We're looking among 8 crystals of space group C2/m that contain oxygen for one with a minimum direct gap of 4.58 eV, give or take 0.07 eV. Each candidate is calculated with r2SCAN in VASP 6.6.1, one after the other. Before these calculations, the crystal structures had already been relaxed with PBE. The table gives the mean atomic mass for each candidate, which we have already.

| candidate | mean atomic mass (u) |
|---|---|
| Lu4ZrSe4O4 | 90.1 |
| ZrSiSn2O8 | 40.4 |
| ZrHfGe2O8 | 45.2 |
| Lu4HfSe4O4 | 96.8 |
| NaBiO2 | 66.0 |
| SiGe3O8 | 31.2 |
| Lu4TiSe4O4 | 86.7 |
| YAlO3 | 32.8 |

So for crystals of space group C2/m that contain oxygen, the earlier results suggest a rule: when the mean atomic mass is higher, the minimum direct gap is mostly smaller. We use that to pick candidates.

The first candidate is Lu4ZrSe4O4, which gives 1.04 eV.

Too low. We go to a lower mean atomic mass and take YAlO3, whose mean atomic mass is 32.8 u. That gives 4.55 eV.

That meets the target of 4.58 eV within the tolerance, so this crystal is the answer. The search took two runs.